Candidates: 12 gallium-doped crystals. Wanted: a substitution energy of −0.757 eV, tolerance 0.080 eV. The substitution energy is computed candidate by candidate with r2SCAN in VASP. Known changes in volume per atom from earlier calculations, listed by candidate:

| candidate | crystal structure | defect | change in volume (%) |
|---|---|---|---|
| Si4GeC3 | P-43m | Ga-doped, cell of 64 atoms | 0.4 |
| AlIn2Sb3 | I-4m2 | Ga-doped, cell of 30 atoms | −0.1 |
| B13C2 | R-3m | Ga-doped, cell of 60 atoms | 2.2 |
| SiGeSn2O8 | Cmmm | Ga-doped, cell of 48 atoms | 0.6 |
| InAgSe2 | I-42d | Ga-doped, cell of 40 atoms | −1.2 |
| Cu2ZnSnS4 | I-4 | Ga-doped, cell of 32 atoms | −1.8 |
| Al2In | CdI2 type | Ga-doped, cell of 27 atoms | 0.4 |
| ZnHgS2 | P3m1 | Ga-doped, cell of 36 atoms | 1.2 |
| Si10GeSn5 | P2 | Ga-doped, cell of 32 atoms | −1.4 |
| MgZn2CdO4 | Amm2 | Ga-doped, cell of 32 atoms | −1.9 |
| Hf2Ge | I4/mcm | Ga-doped, cell of 24 atoms | 0.3 |
| AlRe3 | Cmcm | Ga-doped, cell of 24 atoms | 0.2 |

Among gallium-doped crystals, a larger change in volume per atom mostly goes with a higher substitution energy. This is known from earlier results. The search uses it to pick candidates.

Candidate 1 is Ga-doped AlRe3. The calculated substitution energy is 0.319 eV. That is too high. Next comes a crystal with a smaller change in volume per atom: Ga-doped InAgSe2, at −1.2 %. It gives 0.009 eV. Too high. So the next pick has a smaller change in volume per atom. Ga-doped MgZn2CdO4, with −1.9 %, gives −1.570 eV. Drawing a straight line through the last two results gives a change in volume per atom of about −1.5 %. Ga-doped Si10GeSn5, at −1.4 %, is the nearest candidate left. Its result is −0.102 eV. A straight line through the last two results puts the target at a change in volume per atom of about −1.6 %. Ga-doped Cu2ZnSnS4 comes nearest among those left, at −1.8 %. It gives −0.782 eV. This is the crystal that was looked for. The search ends here.